**A crystal with a specified band gap from among crystals that contain tin**

To find a crystal among 12 crystals that contain tin with a band gap of 2.196 eV (within 0.090 eV), candidates were calculated one after another at the LDA level using GPAW. From earlier calculations, the volume per atom is available for all candidates. These values are listed below.

```
candidate	volume per atom (Å³)
Si2Sn (Imm2)	23.8
HfSnS4 (P-3m1)	21.2
Mg2SnO4 (spinel)	10.9
LiMg2Sn (Cm)	20.6
Sn2Pb2Te2SeS (P4/mmm)	28.5
SiGeSn2 (Pmm2)	26.8
Si5GeSn2 (Pm)	23.1
Nb3V3Sn2 (R32)	16.1
TaSnS4 (P-6m2)	19.3
ZrSnPb2O6 (P4/mmm)	13.4
ZrPdSn (half-Heusler)	20.4
ZrGeSn2O8 (Cmm2)	11.3
```

Since earlier results for crystals that contain tin show that a larger volume per atom mostly goes with a smaller band gap, the candidates are chosen with this in mind.

The first candidate is HfSnS4, with a calculated band gap of 0.650 eV. Since the result falls short of the target, we moved to a smaller volume per atom and calculated Mg2SnO4 (10.9 Å³), obtaining 2.199 eV. This crystal is therefore the one that was looked for, and the search ends after two runs.